Searching over shear strain between [110] and [001] for a target band gap in AlAs (zinc blende)

For AlAs (zinc blende) I wanted the shear strain between [110] and [001] at which the band gap reaches 1.67 eV, within 0.02 eV. I searched for it with HSE06@PBE calculations in GPAW 26.7.0. All structures come from an earlier relaxation with PBEsol, and I used them as they were. The settings are limited to 0, +2.25, +4.5 and +6.75 %, so any run has to use one of them.

I started at 0 %, which gave 2.10 eV. Starting from the extreme setting gave a result above the target, so there was only one direction left to go. I moved to +2.25 %, and the result was 1.99 eV.

Closer, but not yet there. Going further, to +4.5 %, gave 1.84 eV. Following a straight line through the last two runs leads to about +7.1 %. The nearest available setting, +6.75 %, gave 1.68 eV. So +6.75 % is the setting I was looking for: it gives 1.68 eV. The search ended after four runs.